For 11 crystals that contain oxygen, the aim is to find one with a mean nearest-neighbour distance of 1.934 Å (tolerance 0.009 Å). The mean nearest-neighbour distance was obtained one candidate at a time, using LDA in VASP.

The mean atomic mass is already known for every candidate and is listed below.

```
candidate           mean atomic mass (u)
Hf3WO8 (P-4m2)                     70.61
TiO2 (P4_2/mnm)                    26.62
HfTi2VO8 (Cmmm)                    37.76
BaCaZr2O6 (Pmm2)                   45.59
ZrTiCd2S2O4 (I4mm)                 49.20
Cs3RbWSeO6 (P3)                    70.25
Ca2ScBiO6 (P4/mmm)                 43.01
LaYSc2O6 (Cm)                      41.37
SnSiO4 (P-42_1m)                   35.13
HfSnO4 (Pm)                        60.20
LaLuO3 (Pnma)                      72.38
```

Earlier results for crystals that contain oxygen indicate that those with a higher mean atomic mass mostly have a larger mean nearest-neighbour distance, and the choice was guided by this. The first candidate is LaLuO3, for which a mean nearest-neighbour distance of 2.197 Å is obtained. Too high a value is obtained, so the search moves to a lower mean atomic mass. HfTi2VO8, at 37.76 u, gives 1.927 Å. This crystal meets the tolerance and is the one that was looked for.